The question here is at which pressure the lattice parameter a of HfNiSi (half-Heusler) reaches 5.736 Å, within 0.004 Å, and we answer it with r2SCAN calculations in GPAW 26.7.0. We're limited here, because the only settings available for a run are 0, 2, 4 and 8 GPa.

Beginning at 4 GPa, the result is 5.715 Å.

The value so far is too low, and since pressure usually shortens the lattice parameters, the next setting to try is 0 GPa, which gives 5.758 Å.

A straight line through the last two runs reaches the target at about 2.0 GPa. The nearest setting we can use is 2 GPa, and it gives 5.736 Å.

So we have hit the target of 5.736 Å within the tolerance, and it took three runs in total.